Aim: find among 11 films that contain silicon one whose density of states near the Fermi level is 0.37 states/eV per atom, within 0.02 states/eV per atom. Candidates are run one by one with AM05 in SIESTA.

The mean nearest-neighbour distance of each candidate is known from earlier calculations:

```
candidate       crystal structure                    film  mean nearest-neighbour distance (Å)
NiSiGe(110)                     –  8 Å, Si at the surface                                2.356
TiSi(010)                       –  8 Å, Ti at the surface                                2.641
HfTiSi2(010)                    –  8 Å, Hf at the surface                                2.643
VNi2SiGe2(110)                  –   8 Å, V at the surface                                2.338
PtSi(010)                    Pnma                   3.6 Å                                2.448
WMoSi4(100)                     –  8 Å, Si at the surface                                2.522
WMoSi2As2(100)                  –  8 Å, As at the surface                                2.607
HfPtSi2(100)               Pmn2_1                   4.1 Å                                2.495
WMoSi2Ge2(100)                  –  8 Å, Ge at the surface                                2.593
Al2WMoSi2(100)                  –  8 Å, Al at the surface                                2.580
TiMoSi2(010)                    –  8 Å, Mo at the surface                                2.640
```

As a guide: in earlier results for films that contain silicon, a larger mean nearest-neighbour distance usually came with a higher density of states near the Fermi level.

Starting with WMoSi2As2(100): 0.70 states/eV per atom.

As the result is above the target, the next candidate should have a smaller mean nearest-neighbour distance. NiSiGe(110), at 2.356 Å, comes out at 0.28 states/eV per atom.

The last two results, joined by a straight line, point to a mean nearest-neighbour distance of about 2.410 Å. Running PtSi(010) (2.448 Å), the nearest remaining, gives 0.58 states/eV per atom.

No match found over three runs. The search rule, taken with the results to date, points to a mean nearest-neighbour distance between 2.356 Å and 2.448 Å for the crystal we are after. None of the candidates not yet tried lies in that interval. The closest was NiSiGe(110), at 0.28 states/eV per atom.